## Finding the biaxial strain in the (100) plane at which SiS2 (Ibam) reaches a target minimum direct gap

The aim was to find the biaxial strain in the (100) plane that brings the minimum direct gap of SiS2 (Ibam) to 2.862 eV, within a tolerance of 0.010 eV, on the basis of PBE+D3(BJ) calculations carried out in GPAW. Runs can be carried out only at -2.4, -1.2, 0, +1.2 and +2.4 %, with no intermediate settings.

A first calculation at +1.2 % gives a value of 2.988 eV.

As the value exceeds the target and one run alone gives no indication of direction, we tried −1.2 % next and obtained 2.889 eV.

The linear estimate based on the last two runs is about −1.9 %, and the closest setting that can be used, −2.4 %, gives 2.833 eV.

The target of 2.862 eV lies between the results for the neighbouring settings −2.4 % and −1.2 %, but neither result is within the tolerance. The closer of the two is −1.2 %, with 2.889 eV, and a straight line between the two results reaches the target at about −1.8 %.